Task: find the strain along the line at right angles to a shortest lattice vector under uniaxial stress that gives WMoSe4 (single layer) a band gap of 1.530 eV, within 0.005 eV. The answer comes from PBEsol calculations done in GPAW. Runs can only be done at 0, +1.2, +2.4 and +3.6 %.

The search starts at 0 %. The result is 1.546 eV.

The result of the first run, taken at an end of the available settings, is too high. This leaves the settings on one side only. With +1.2 %, the calculation gives 1.520 eV.

The search ends without a match. Between 0 % and +1.2 %, two adjacent settings, the result passes 1.530 eV, yet neither lands within the tolerance. +1.2 % comes closest, giving 1.520 eV. Interpolating linearly between them gives a setting of about +0.7 %.